Question: at which biaxial strain in the (001) plane does the strain normal to the plane of VRu (CsCl type) reach -1.876 %, within 0.300 %? We answer this with PBE calculations in CP2K. Runs are only possible at -2, -1, +1 and +2 %.

Run 1 is at +1 % and gives -1.277 %.

The search stands at a value that is too high. It is known that a crystal that is stretched in a plane usually gets thinner across it. Following that, the next setting is +2 %. It gives -2.529 %. None of the available settings hits the target of -1.876 %. It sits between the results for the adjacent settings +1 % and +2 %. Both are outside the tolerance. Of the two, +1 % is closer, with -1.277 %. Linear interpolation reaches the target at about +1.5 %.